## Screening crystals that contain zinc by their band gap

The target is a band gap of 2.818 eV, with a tolerance of 0.100 eV. There are 13 crystals that contain zinc to choose from. We calculate them one at a time, with HSE06@PBE in GPAW 26.7.0. The crystal structures were relaxed before these calculations. This was done with another method, PBE. Each candidate has a known mean atomic mass. The following table lists them.

```
candidate,mean atomic mass (u)
Mg3ZnTe4 (P6_3mc),81
ZnBeO2 (P3m1),27
HfZnSb2 (R3m),122
ZnCd3Se4 (P-43m),90
Zn6Te2Se3S (P3m1),76
ZnGa2S4 (I-42m),48
Mg2Zn3SnSe3S3 (P31m),58
Na2ZnS2 (P2_1/c),35
Sr2ZnB2O6 (C2/m),33
MgZnGe4O10 (Amm2),34
ZnCdHg2S4 (Cm),88
ZnCdPb6Se8 (P2/m),128
Zn6Cd2Te2SeS5 (Cmm2),69
```

Here is a useful pattern from earlier results. Among crystals that contain zinc, the band gap is mostly smaller when the mean atomic mass is higher. This guides the search. First we calculate HfZnSb2. The result is 0.782 eV. This falls short of the target. Next we look for a lower mean atomic mass. We take Zn6Te2Se3S, whose mean atomic mass is 76 u. It yields 1.115 eV. The result is below what we want. We turn to Na2ZnS2, which has a lower mean atomic mass of 35 u. Its calculation gives 3.307 eV. A straight line through the last two results puts the target at a mean atomic mass of about 44 u. Of the remaining candidates, ZnGa2S4 comes nearest (48 u), and it gives 2.814 eV. This is the crystal we were looking for. The search stops here.